Using Elk with WC, candidates from 10 crystals that contain palladium are calculated one by one until the Fermi velocity matches 7.0 ×10⁵ m/s within 0.2 ×10⁵ m/s. The crystal structures were relaxed beforehand with PBEsol, a different method from the one used for these values. The mean atomic mass of each candidate is already known and is listed below:

\begin{tabular}{lrr}
\hline
candidate & structure & mean atomic mass (u) \\
\hline
PdSiAs & half-Heusler & 70 \\
NiPdSi & half-Heusler & 64 \\
TiPd3 & Cu3Au type & 92 \\
HfPdSn & half-Heusler & 135 \\
Li2GaPd & F-43m & 48 \\
Li2InPd & F-43m & 59 \\
LiPd2Sn & Heusler & 85 \\
PdIrSi2 & Pmm2 & 89 \\
NiPd2Sn & P4/mmm & 98 \\
Li2PdSb & F-43m & 61 \\
\hline
\end{tabular}

To pick the next candidate, we use a trend seen in earlier results for crystals that contain palladium: a higher mean atomic mass mostly comes with a lower Fermi velocity.

We start with Li2PdSb. Its Fermi velocity comes out as 8.1 ×10⁵ m/s. That is too high, so the next candidate should have a higher mean atomic mass: PdSiAs, with 70 u. It gives 6.9 ×10⁵ m/s. That is within the tolerance, so this crystal is the answer, found after two runs.